Finding the strain along [0001] under uniaxial stress at which GaN (wurtzite) reaches a target density

We sought the strain along [0001] under uniaxial stress at which the density of GaN (wurtzite) reaches 6.03 g/cm³, within 0.01 g/cm³, using PET-OMat-S calculations in UPET. Only the settings -3, -2, -1 and 0 % are accessible in the present set of runs.

We started at 0 %, which gives 5.91 g/cm³. At this stage the result was too low. It is known that stretching a crystal usually lowers its density, so -1 % was chosen next, giving 5.96 g/cm³. Linear estimation from the last two results places the target near -2.4 %, so we ran -2 %, which yields 5.99 g/cm³. At -3 %, the setting closest to the linear estimate of -3.3 %, the result is 6.03 g/cm³. No further settings were tried, as this value falls within the tolerance. The search thus required four runs.